# Finding the share of W replaced by Ta that gives W (bcc) a target lattice parameter a

We determine the share of W replaced by Ta at which the lattice parameter a of W (bcc) reaches 3.167 Å within 0.005 Å, using PET-OMAD-S calculations in UPET 0.3.1. Within this study, simulations are restricted to 0, 12.5, 50, 87.5 and 100 %.

The first run, at 87.5 %, gives 3.262 Å. This is too high, and one run does not indicate the direction, so a second run at 100 % follows. It gives 3.281 Å. Next comes 12.5 %, the setting closest to the linear estimate of about 25 %. It gives 3.168 Å. This value is within the tolerance, and the search stops here after three runs.

All runs described above are listed below in the order in which they were performed.

| share replaced (%) | a (Å) |
|---|---|
| 87.5 | 3.262 |
| 100 | 3.281 |
| 12.5 | 3.168 |